## Pressure and the minimum direct gap of BN (P6_3/mmc)

The aim is to find the pressure at which the minimum direct gap of BN (P6_3/mmc) reaches 4.785 eV, within 0.020 eV. This is determined by calculations with G0W0@PBE in VASP 6.6.1. The crystal structures were relaxed beforehand with rev-vdW-DF2, a different method from the one used for these values. The setting can take only the values 0, 1.5, 3 and 4.5 GPa, and no others are available for calculation.

A first calculation at 0 GPa gives a value of 5.111 eV.

At the limit of the range the value obtained was higher than required. The search therefore moves inward to 3 GPa, for which the calculation gives 4.795 eV. This satisfies the tolerance. In total the search comprised two runs.